Selection of a crystal with a given density of states near the Fermi level from crystals that contain nitrogen

The question is which of 14 crystals that contain nitrogen has a density of states near the Fermi level equal to 0.45 states/eV per atom to within 0.01 states/eV per atom. Candidates are calculated one after another with BLYP, using Quantum ESPRESSO. Atomic positions and cell parameters were taken from a preceding r2SCAN relaxation.

The following table gives the mean atomic mass of every candidate, which is available in advance.

<table>
<tr><th>candidate</th><th>structure</th><th>mean atomic mass (u)</th></tr>
<tr><td>In4Sb2PN</td><td>R3m</td><td>93.5</td></tr>
<tr><td>Ga4Sb2PN</td><td>R3m</td><td>70.9</td></tr>
<tr><td>TiMo3N2</td><td>Imm2</td><td>60.6</td></tr>
<tr><td>ZrHf4N5</td><td>I4/mmm</td><td>87.5</td></tr>
<tr><td>Pb2BrN</td><td>R-3m</td><td>127.1</td></tr>
<tr><td>Ta6CN2</td><td>P312</td><td>125.1</td></tr>
<tr><td>Ta2W3C2N3</td><td>Amm2</td><td>97.9</td></tr>
<tr><td>Pb2IN</td><td>R-3m</td><td>138.8</td></tr>
<tr><td>TiW3N2</td><td>Imm2</td><td>104.6</td></tr>
<tr><td>Ti2N</td><td>rutile</td><td>36.6</td></tr>
<tr><td>TaNbN</td><td>P31m</td><td>96.0</td></tr>
<tr><td>HfTaN</td><td>P31m</td><td>124.5</td></tr>
<tr><td>Ti2NbN3</td><td>Immm</td><td>38.4</td></tr>
<tr><td>Hf4NbN5</td><td>I4/mmm</td><td>87.7</td></tr>
</table>

The choice is guided by earlier results for crystals that contain nitrogen: in these, the density of states near the Fermi level is mostly lower where the mean atomic mass is higher.

Run 1, TaNbN: 0.37 states/eV per atom. Since the value falls short of the target, the search moves to a lower mean atomic mass. Ga4Sb2PN, at 70.9 u, gives 0.15 states/eV per atom. The outcome for Ga4Sb2PN does not follow the rule of thumb, so mean atomic mass cannot be the only relevant quantity. The search continues with the remaining candidates. To raise the result, Ti2N is chosen, whose mean atomic mass is lower (36.6 u). Its value is 0.50 states/eV per atom. Joining the last two results by a straight line gives a mean atomic mass of about 41.5 u for the target. The closest candidate left is Ti2NbN3, at 38.4 u, which yields 0.45 states/eV per atom. The value lies within the tolerance around the target of 0.45 states/eV per atom, so this crystal is the one sought.